Which of 13 crystals of space group Pmm2 has a minimum optical phonon frequency of 56.8 cm⁻¹, within 3.0 cm⁻¹? We calculate the minimum optical phonon frequency for one candidate at a time with PET-OMat-S in UPET 0.3.1. Earlier calculations provide the bulk modulus of every candidate. We collect them in the following table.

| candidate | bulk modulus (GPa) |
|---|---|
| HfTa2NbN4 | 306.9 |
| TiNbAl2Rh4 | 175.4 |
| Co5CuSn2 | 141.2 |
| Ti2TaPt3Rh6 | 239.4 |
| In3Cu4Sn | 67.6 |
| MnCo2Ni4Pt | 170.1 |
| Ti3NbSi4 | 140.9 |
| Nb4Zn3Ga6Si3 | 124.1 |
| AlCu4Ag3 | 113.2 |
| GaIn3Bi3As | 33.7 |
| Cu2AgPt | 140.2 |
| CoNi2Cu6Pt3 | 172.6 |
| ZnAg2Au | 99.5 |

For crystals of space group Pmm2, earlier results suggest that the minimum optical phonon frequency is mostly higher where the bulk modulus is higher. We let this guide the search.

Our first choice is Co5CuSn2. Its minimum optical phonon frequency is 79.9 cm⁻¹.

Too high, so we move to a lower bulk modulus and try ZnAg2Au (99.5 GPa). Its result is 58.7 cm⁻¹.

With 58.7 cm⁻¹, ZnAg2Au meets the target of 56.8 cm⁻¹, and the search ends after two runs.